### Reaching a target volume per atom in HfCoNi2Si4 (Pm) through the strain along [100] under uniaxial stress

The task is to find the strain along [100] under uniaxial stress that gives HfCoNi2Si4 (Pm) a volume per atom of 13.72 Å³ within 0.01 Å³. Each run is a SevenNet-l3i5 calculation in SevenNet. Runs are restricted to the following settings: -0.8, 0, +0.8 and +1.6 %.

At 0 %, the first calculation gives 13.75 Å³. So far the value is too high. The next setting follows from the fact that stretching a crystal usually gives it more volume, which points to -0.8 %. Its result is 13.72 Å³. That result is within the tolerance of the target, which ends the search.